### Finding the isotropic strain that gives MoTe2 (P6_3/mmc) a chosen energy above the undeformed crystal

At what isotropic strain does the energy above the undeformed crystal of MoTe2 (P6_3/mmc) reach 18 meV/atom, to within 1 meV/atom? We answer this with calculations using PBE+D3(BJ) in the unnamed code. Only the settings +0.6, +1.2, +1.8 and +2.4 % are open to calculation, and no values in between can be tried.

Our first calculation is made at +0.6 %. It gives 1 meV/atom. So far the value is too low. Physics gives a clear hint here: the energy rises as the crystal is deformed further. Following that hint, we move to +1.8 % and obtain 10 meV/atom.

Since we are closer but not yet there, the next run goes further, to +2.4 %. It gives 18 meV/atom. That is close enough to the target of 18 meV/atom, so we stop.